# Identifying a crystal with a specified shear modulus among crystals that contain magnesium

Which of 9 crystals that contain magnesium has a shear modulus of 46.09 GPa, to within 1.00 GPa? To answer this, candidates are calculated one after another with SevenNet-l3i5, using SevenNet. Earlier calculations provide the formation energy for every candidate, as set out in the following table.

| candidate | formation energy (eV/atom) |
|---|---|
| MgScGa3CdO8 (R3m) | −2.147 |
| Mg2Zn5SeS6 (R3m) | −0.947 |
| MgZnCdO3 (P1) | −1.676 |
| Mg2HfSiAs4 (I-4) | −0.392 |
| Lu4MgHgS8 (F-43m) | −1.710 |
| MgZnO2 (Cm) | −2.037 |
| MgZnSi2O6 (P2/m) | −2.304 |
| Mg2ScGa3O8 (R-3m) | −2.396 |
| Mg4ZrHfO8 (C2/m) | −2.968 |

Within crystals that contain magnesium, earlier results suggest that the shear modulus is mostly lower where the formation energy is higher. The candidates are chosen with this in mind. The search started from MgZnCdO3, for which the calculated shear modulus is 32.58 GPa. As the value is too low, the search moved to a lower formation energy, taking MgZnSi2O6 (−2.304 eV/atom). The outcome was 44.89 GPa. Joining the last two results by a straight line gives a formation energy of about −2.365 eV/atom for the target. Among those left, Mg2ScGa3O8 (−2.396 eV/atom) is nearest, and its result was 66.39 GPa. The search is complete, and it has not produced a match. Taking the results to date and the guiding rule into account, the formation energy of the wanted crystal should be between −2.396 eV/atom and −2.304 eV/atom. The untried candidates do not include any with a value in that interval. The closest result obtained was 44.89 GPa, for MgZnSi2O6.